# Finding the strain along [100] under uniaxial stress at which FeNi (P4/mmm) reaches a target transverse strain

In this protocol the strain along [100] under uniaxial stress is varied until the transverse strain of FeNi (P4/mmm), calculated with PBEsol in the unnamed plane-wave code, matches -0.355 % within 0.070 %. Within the present set of calculations, the setting can take only the values -3, -1.5, +1.5 and +3 %, and values in between are not accessible.

The first run, at +3 %, gives -0.695 %. As the current result is too low and a crystal that is stretched in one direction usually shrinks across it, the search continues on the side this indicates, with -1.5 %. That run gives 0.327 %.

A straight line through the last two runs reaches the target at about +1.5 %. The nearest available setting is +1.5 %, and there the calculation gives -0.335 %. The target of -0.355 % is thus met within the tolerance, which concludes the search.